The aim is to find the thickness of a film with (10-10) faces that brings the electron affinity of ZnO (wurtzite) to 4.969 eV, to within 0.020 eV. Each run is a calculation with LDA in CP2K 2026.2. All structures used here had previously been relaxed with PBE. Calculations are available only at 5.7, 8.5, 11.4 and 14.2 Å.

A first run at 14.2 Å yields 5.436 eV.

The search began at the end of the range of settings, where the result came out too high. This leaves settings on one side only. With 8.5 Å the calculation gives 5.223 eV.

The last step went the right way but not far enough, so the next run is at 5.7 Å, further on. It gives 4.957 eV.

The target is reached within the tolerance, and the search finishes here.